We now use GPAW 26.7.0 and PBE to find out at what biaxial strain in the (001) plane the band gap of Ba2ZrTiO6 (P4/mmm) comes to 1.866 eV, allowing a tolerance of 0.004 eV. You cannot pick any setting you like, though. A run can be carried out at -4.5, -3, -1.5 and 0 % only.

Starting at −4.5 %, we obtain 1.881 eV.

Our first run sat at one end of the range of settings, and the value it gave was too high. The only way forward is towards the other end, so we try −1.5 % next and obtain 1.845 eV.

Using a linear estimate based on the last two runs, the target should lie at about −3.3 %. We try −3 %, the nearest available setting, which gives 1.865 eV.

That is close enough to the target of 1.866 eV, and we can stop.

The table below lists every run described above, in the order in which they were carried out.

\begin{tabular}{lr}
\hline
strain (\%) & band gap (eV) \\
\hline
-4.5 & 1.881 \\
-1.5 & 1.845 \\
-3 & 1.865 \\
\hline
\end{tabular}